We determine the thickness of a film with (110) faces at which the band gap of MgO (rock salt) reaches 1.983 eV to within 0.040 eV, using PBEsol calculations in GPAW. No settings other than 4.5, 7.4, 10.4 and 13.4 Å were included in the calculations.

Starting at 4.5 Å, we obtain 1.337 eV.

With the extreme setting yielding an insufficient value in the first run, the remaining candidates all lie on a single side. The subsequent calculation at 7.4 Å returns 1.956 eV. This value meets the target within the tolerance, and no further calculations are required.